## Searching crystals that contain mercury for a chosen formation energy

We had 11 crystals that contain mercury and wanted one with a formation energy of -1.0029 eV/atom, give or take 0.0400 eV/atom. Each candidate took its own LDA calculation in Quantum ESPRESSO, one after the other.

Here is the mean nearest-neighbour distance for each candidate, as known from earlier calculations.

```
candidate	structure	mean nearest-neighbour distance (Å)
Li4HgRh2Si	R3m	2.442
CdHgS2	R3m	2.502
HgPtPb	Imma	2.788
Hg6SeS5	P3m1	2.528
CdNi4HgO8	F-43m	1.958
CdHg3S4	P-43m	2.507
Cd2HgCl6	Immm	2.526
MgHgSb	half-Heusler	2.915
Ti3Hg	Cu3Au type	2.851
Na2Hg2SeC	P-6m2	2.638
ZnCdHgTe3	P3m1	2.696
```

For crystals that contain mercury, earlier results suggested that when the mean nearest-neighbour distance was larger, the formation energy was mostly higher too. That steered the choice.

Our first calculation was for Hg6SeS5 and gave a formation energy of -0.2233 eV/atom.

That was too high, so the next crystal had a smaller mean nearest-neighbour distance. It was CdNi4HgO8, with 1.958 Å, and it gave -0.9909 eV/atom.

So this was the crystal we had been looking for.